The aim is to find the pressure at which NbP (I4_1md) has a shortest interatomic distance of 2.541 Å to within 0.002 Å, using r2SCAN in the unnamed plane-wave code. We can carry out calculations at 0, 0.9, 2.1, 4.5, 15, 22.5 and 30 GPa, and at no other settings.

We started at 0.9 GPa, which gives 2.536 Å. Because pressure usually brings the atoms closer together, a result that is too low calls for a move towards 0 GPa. That run gives 2.540 Å. That is within the tolerance of the target, so the search stops here.